Calculations at the LDA level with CP2K were used to find the pressure for which the lattice parameter a of Sc2GeTe2Se2 (R-3m) equals 3.66 Å to within 0.01 Å. The search is limited to the values 0, 1, 2, 3 and 4 GPa, at which calculations can be performed.

A value of 3.77 Å resulted from the initial run at 0 GPa.

The value obtained so far was too high. Since pressure usually shortens the lattice parameters, the search moved to 2 GPa, which gave 3.71 Å.

A linear estimate based on the last two results places the target near 3.7 GPa. The closest available setting is 4 GPa, at which 3.66 Å was obtained.

The target of 3.66 Å is thus met within the tolerance, and the search was concluded after three runs.